# A crystal with the wanted electron affinity among films that contain oxygen

The task here is to pick out, from 12 films that contain oxygen, one with an electron affinity of 1.971 eV to within 0.090 eV. The electron affinity is calculated one crystal after another, using revPBE in SIESTA 5.4.2. For each candidate, the band gap from earlier calculations is as follows.

| candidate | crystal structure | film | band gap (eV) |
|---|---|---|---|
| NaBiO2(001) | C2/c | 4.8 Å | 2.3 |
| YTaO4(100) | I-4m2 | 8.0 Å | 3.5 |
| In2O3(0001) | R-3c | 4.9 Å | 1.3 |
| Ta2O5(010) | Pmmn | 13.1 Å | 1.1 |
| Ag2O(111) | – | 8 Å, O at the surface | 0.7 |
| TiSnO4(010) | – | 10 Å, O at the surface | 1.4 |
| HfO2(100) | P4_2/nmc | 7.2 Å | 3.9 |
| Ag6SO2(111) | – | 8 Å, S at the surface | 0.9 |
| Ag6SeO2(111) | – | 8 Å, Se at the surface | 0.9 |
| HfGeO4(10-10) | P6_3mc | 5.2 Å | 1.2 |
| Nb2O5(100) | C2/m | 19.4 Å | 1.3 |
| TiO2(010) | Pnma | 3.7 Å | 3.3 |

For films that contain oxygen, previous results show the electron affinity is mostly smaller where the band gap is larger. We use this to pick the next candidate. I started with Ag6SeO2(111), which gives an electron affinity of 4.356 eV. That's too high, so next is a crystal with a larger band gap: YTaO4(100), at 3.5 eV. It gives 2.695 eV. Too high. Going to a larger band gap, I picked HfO2(100) (3.9 eV), which gives 1.909 eV. This result fits, so this crystal is the answer and the search ends.